There are 11 crystals of space group P4/mmm to choose from. We want one whose elastic constant C44 is 52.99 GPa, to within 3.00 GPa. The elastic constant C44 is calculated for each candidate in turn, with UPET at the PET-OMAD-S level.

Earlier calculations cover the mean nearest-neighbour distance of each candidate. The values are collected in this table.

```
candidate,mean nearest-neighbour distance (Å)
TaRh,2.766
Al2NiCu,2.499
Ga2TeS,2.751
Zn3SnTe4,2.826
TiTaW2,2.753
Al4CuIr,2.526
Hf2W2PbS6,2.502
La6MgSi,3.358
Ga2CoRu,2.516
TiTaMo2,2.735
TaW2Mo,2.750
```

In earlier results for crystals of space group P4/mmm, candidates whose mean nearest-neighbour distance is larger mostly have an elastic constant C44 that is lower. We rely on this when choosing. The first candidate is TiTaMo2. Its elastic constant C44 comes out as 21.24 GPa. Below target. The next choice is Al4CuIr, with a smaller mean nearest-neighbour distance of 2.526 Å. Its result is 50.91 GPa. The result is close enough to the target. So this crystal is the one we wanted.